Finding a crystal with a given change in volume per atom among boron-doped crystals that contain phosphorus

The aim is to find which of 9 boron-doped crystals that contain phosphorus has a change in volume per atom of -1.995 %, within 0.200 %. The change in volume per atom is calculated with r2SCAN in the unnamed plane-wave code, one candidate at a time.

The distance to the site's neighbours of each candidate is already known from earlier calculations and is listed in the table below.

```
candidate   crystal structure                                                               defect  mean distance to neighbours (Å)
BeSnAsP                    Cc                                            B-doped, cell of 32 atoms                            2.070
Nb4PC2S                 P-6m2  B-doped, +2.4% biaxial strain in the (0001) plane, cell of 32 atoms                            2.279
Al5Ga3AsP7                R3m                                            B-doped, cell of 48 atoms                            2.080
ZnSnP2                  I-42d                                            B-doped, cell of 40 atoms                            2.055
GaP               zinc blende                                            B-doped, cell of 54 atoms                            2.085
ZnSiP2                  I-42d                                            B-doped, cell of 32 atoms                            2.031
Mo3P2C                    R32                                            B-doped, cell of 24 atoms                            2.374
ZnAlPS                    R3m                                            B-doped, cell of 64 atoms                            2.034
InP               zinc blende                                            B-doped, cell of 32 atoms                            2.072
```

Previous work on boron-doped crystals that contain phosphorus indicates that a larger distance to the site's neighbours usually accompanies a larger change in volume per atom. This relation helps decide which candidate to try next. For B-doped ZnSnP2, the first candidate, the result is -3.876 %. Since the last result is too low, B-doped Nb4PC2S is chosen next for its larger distance to the site's neighbours of 2.279 Å. The calculation gives 0.261 %. Since the last result is too high, B-doped Al5Ga3AsP7 is chosen next for its smaller distance to the site's neighbours of 2.080 Å. The calculation gives -1.962 %. That value is close enough to the target of -1.995 %, so this crystal is the one sought.